We want to find, among 13 crystals of space group I4/mmm, one with a shear modulus of 80.75 GPa (within 4.00 GPa). Each candidate is calculated in turn using PET-OMAD-S in UPET.

Earlier calculations give the volume per atom for every candidate, listed below.

| candidate | volume per atom (Å³) |
|---|---|
| Sc2GaN3 | 10.7 |
| LaCo2Si2 | 15.5 |
| Ta2PtRu | 15.7 |
| BaLi2Ga2 | 23.2 |
| Ca4Sb2O | 24.8 |
| Y2InN3 | 13.8 |
| KCu2Se2 | 20.6 |
| Sc2PC2 | 12.3 |
| Ca4As2O | 22.1 |
| TlCu2S2 | 18.3 |
| CaFe2As2 | 15.8 |
| Al2In | 19.4 |
| Ca4P2O | 21.1 |

Earlier results show that, for crystals of space group I4/mmm, those with a larger volume per atom mostly have a lower shear modulus. The choice of candidates follows this.

1. The first candidate is Sc2GaN3, with a shear modulus of 148.46 GPa.
2. This is too high. Going to a larger volume per atom leads to TlCu2S2, at 18.3 Å³, which gives 19.18 GPa.
3. A straight line through the last two results puts the target at a volume per atom of about 14.7 Å³. Of the remaining candidates, LaCo2Si2 is closest, at 15.5 Å³, and it gives 82.04 GPa.

With this result the crystal counts as a match for 80.75 GPa, and no further candidates need to be checked.